The question was which of 14 crystals of space group Pm came to a density of 7.9 g/cm³, within 0.3 g/cm³. Candidates were calculated one after the other with TPSS in VASP.

The table gives the known mean atomic mass of every candidate.

```
candidate      mean atomic mass (u)
Cu2AgAu3Sn2                  132.91
Al2In2BiAs3                   89.67
Ga4As3P                       66.83
NiPd3Si2Ge2                   72.42
Cu2AgAuPd2Sn2                110.27
In4As3P                       89.38
ZrTi2NiSi4                    44.75
Al3Ga2InN6                    34.94
Mg3CdSe2S2                    50.92
MgZnCd8Se10                   88.93
ZrHfSiGe                      92.61
Al2Ga3InN6                    38.50
Nb2W3C2N3                     80.34
Hf2TiPb3O9                    78.03
```

Guide for the choice: in earlier results for crystals of space group Pm, those with a higher mean atomic mass mostly also had a higher density.

Run 1 was on Nb2W3C2N3. The density came to 12.5 g/cm³. To bring the value down toward the target, a lower mean atomic mass was tried: Al2Ga3InN6, at 38.50 u, which gave 5.4 g/cm³. A straight line through the last two results put the target at a mean atomic mass of about 53.23 u. Of those left, Mg3CdSe2S2 came nearest (50.92 u) and gave 3.3 g/cm³. For Mg3CdSe2S2, the result moved away from the target, against the expected trend. The mean atomic mass alone did not settle it. The search was continued. Result too low. Moved to a higher mean atomic mass with Hf2TiPb3O9 (78.03 u): 9.4 g/cm³. Fitting a straight line to the last two results pointed to a mean atomic mass of about 71.36 u. Next was NiPd3Si2Ge2, with 72.42 u, the nearest available. Result: 8.1 g/cm³. Its result lay within the tolerance, so this was the crystal looked for. The search ended after five runs.